To find the share of Cd replaced by Zn that gives Cd2HgO3 (R-3m) a lattice parameter a of 3.4050 Å (within 0.0100 Å), I ran the unnamed code with PBEsol at several settings. We can only run it at 0, 25, 50 and 100 %.

I started at 25 %. That gave 3.3409 Å. The value was too low. With one point I didn't know the direction, so I tried 0 %. That gave 3.4098 Å. This lies within the tolerance of the target. The search took two runs. Between the runs, an interpolation puts exactly 3.4050 Å near 1.7 %.